Using VASP 6.6.1 with PBEsol, we search for the pressure at which the volume per atom of MoBi2O6 (Cmce) equals 12.75 Å³ to within 0.06 Å³. The settings open to us are limited to 0, 4, 8 and 12 GPa, so only these can be considered.

Our starting point is 0 GPa. There the result is 13.23 Å³. The result is too high. Physics helps with the next choice here: pressure lowers the volume per atom. Following this, we move to 4 GPa, which gives 12.76 Å³. That lies close enough to the target of 12.75 Å³, and the search is complete after two runs.